At which thickness of a film with (0001) faces does the minimum direct gap of CdSnO3 (R-3) reach 1.46 eV, within 0.03 eV? Calculations with vdW-DF-cx in SIESTA 5.4.2 answer this. All crystal structures were first relaxed with a different method, namely PBEsol, and then used in these calculations. We are restricted to the settings 5, 10, 15 and 20 Å, since these are the only ones for which calculations can be run.

We begin at 5 Å and obtain 2.03 eV. A value that is too high at the very edge of the range leaves only one side to search. Of the settings on that side, 10 Å comes next. It gives 1.70 eV. The last step went the right way but not far enough, so the next run is made further on, at 20 Å. It gives 1.37 eV. The target thus lies between the results at 10 Å and 20 Å, so the next run is made at 15 Å, between the two. It gives 1.48 eV. With this result inside the tolerance, the search is complete. It took four runs.